## Identifying a crystal with a specified minimum direct gap among crystals of three elements

Among 8 crystals of three elements, we searched for one with a minimum direct gap of 4.0 eV to within 0.1 eV. Each candidate was calculated in turn with PBE as implemented in VASP. The crystal structures had been relaxed beforehand with a different method, PBEsol.

Each candidate is listed below with its known mean atomic mass.

```
candidate,mean atomic mass (u)
AgHF2 (R-3m),36.7
TiSiC2 (R3m),25.0
Sc2InN3 (C2/m),41.1
TiSiO4 (P2),23.3
CdHgS2 (P3m1),94.3
Li2SnN2 (P-3m1),32.1
Cd2P3I (C2/c),74.1
YAl2N3 (Cmc2_1),30.8
```

Among crystals of three elements, a higher mean atomic mass mostly goes with a smaller minimum direct gap, according to earlier results. We use this to guide the search.

TiSiC2 was calculated first and gave a minimum direct gap of 1.4 eV. To raise the result, the next candidate needed a lower mean atomic mass. TiSiO4, with 23.3 u, gave 4.0 eV. It is therefore the crystal that was looked for. The search required two runs.